Which of 13 crystals of space group P6_3mc has a minimum direct gap of 4.418 eV, within 0.200 eV? We calculate the minimum direct gap for one candidate at a time, with HSE03 in VASP. PBE provides the relaxed structures. The calculations here start from them. We already know the mean atomic mass for each candidate:

```
candidate	mean atomic mass (u)
HfSiC2	58
TiSiO4	23
SnC	65
TiSiC2	25
HfSiO4	45
AlBiO4	50
ZrSiC2	36
SnSiO4	35
HfSi2C3	45
VAlO4	24
HfC	95
GeSiC2	31
SiGeO4	27
```

Among crystals of space group P6_3mc, a higher mean atomic mass mostly goes with a smaller minimum direct gap, as earlier results show. This guides our next pick.

The search begins with TiSiC2, at a minimum direct gap of 1.508 eV. We need a higher value, so we move to a lower mean atomic mass. TiSiO4 has 23 u and gives 5.377 eV. Above the target. Next comes VAlO4, with a higher mean atomic mass of 24 u. It gives 4.490 eV. So this crystal is the one we want. The search ends.